Suppose we need a crystal with a substitution energy of 3.277 eV, within 0.200 eV, from a set of 13 point defects in crystals that contain gallium. Calculations with PBEsol in VASP 6.6.1 are done for one candidate after another.

The following table gives the change in volume per atom of the candidates, as found in earlier calculations.

| candidate | crystal structure | defect | change in volume (%) |
|---|---|---|---|
| GaAl3N4 | Pm | C-doped, cell of 32 atoms | 1.0 |
| Zn2Al3GaO8 | R-3m | In-doped, cell of 28 atoms | 3.9 |
| Al2GaCo2 | P3m1 | Si-doped, cell of 30 atoms | -0.8 |
| LiGaS2 | P-3m1 | Cl-doped, cell of 36 atoms | 1.1 |
| Al7Ga | Cmmm | Zn-doped, cell of 32 atoms | -0.4 |
| Ga3Pt5 | Cmmm | Si-doped, cell of 32 atoms | 0.2 |
| GaNO4 | I-4 | Cd-doped, cell of 24 atoms | 4.6 |
| AlGaAg2Se4 | I-4 | Cd-doped, cell of 32 atoms | 1.3 |
| GaIn2P3 | I-4m2 | Ge-doped, −1% biaxial strain in the (001) plane, cell of 30 atoms | 0.5 |
| AlGaInP3 | P3m1 | Mg-doped, cell of 24 atoms | 1.1 |
| AlGa2P3 | P3m1 | In-doped, cell of 48 atoms | 0.8 |
| Ga4GeO8 | C2/m | Al-doped, cell of 26 atoms | -1.4 |
| GaIn2Sb3 | P3m1 | Hg-doped, cell of 24 atoms | -0.6 |

The choice is guided by a trend seen in earlier results for point defects in crystals that contain gallium: a larger change in volume per atom mostly comes with a higher substitution energy.

1. The first candidate is In-doped Zn2Al3GaO8, and its substitution energy comes out as 2.306 eV.
2. Since the result is too low, we move to Cd-doped GaNO4, whose change in volume per atom of 4.6 % is larger. Its result is 3.214 eV.

It matches the target of 3.277 eV, and the search stops with this crystal.